Sought: a crystal among 10 crystals that contain lead with a maximum atomic spin moment of 2.9 μB, to within 0.2 μB. Calculations use PBE+U in VASP, one candidate after another. From earlier calculations, the volume per atom of every candidate is already known.

```
candidate	volume per atom (Å³)
Fe2Pb2O7 (Ima2)	12.8
MnNiPb2O5 (Ima2)	14.3
BaV4Pb3O12 (R-3)	12.4
Eu5Pb2P6 (Pbam)	27.1
Nb2Cr2PbO9 (Cmc2_1)	13.6
NbFe6Pb4O16 (C2)	18.9
Ti2VPbO7 (P2_1/m)	12.5
MnPb2B2O6 (P2_1/c)	13.9
KNa3GdPb6 (P6_3/mmc)	33.0
MnWPb2O6 (R-3m)	14.0
```

Earlier results for crystals that contain lead link volume per atom and maximum atomic spin moment: where the volume per atom is larger, the maximum atomic spin moment is mostly larger. This rule guides the search.

The first calculation, for KNa3GdPb6, gives 7.1 μB.

Too high, so the search moves to a smaller volume per atom. MnNiPb2O5, at 14.3 Å³, gives 3.8 μB.

That is too high, so a crystal with a smaller volume per atom comes next: BaV4Pb3O12, with 12.4 Å³. It gives 1.0 μB.

A linear estimate puts the target near a volume per atom of 13.7 Å³, so Nb2Cr2PbO9, the nearest remaining at 13.6 Å³, comes next. The result is 3.0 μB.

This crystal meets the target within the tolerance, which ends the search.